## How to tune the volume per atom of VSnSe4 (P-3m1) through the strain along [11-20] under uniaxial stress

Here we search for the strain along [11-20] under uniaxial stress that gives VSnSe4 (P-3m1) a volume per atom of 22.58 Å³, to within 0.02 Å³. The calculations are done with PBE+D3(BJ), using VASP. The settings available to us are limited to -2, -1, 0, +1 and +2 %, so the search has to stay within these values.

The first run, at 0 %, gives 22.43 Å³.

The value so far is too low. We know that stretching a crystal usually gives it more volume, so the next setting should lie on the side this points to. We try +2 %, which gives 22.58 Å³. This is close enough to the target of 22.58 Å³, so the search ends after two runs.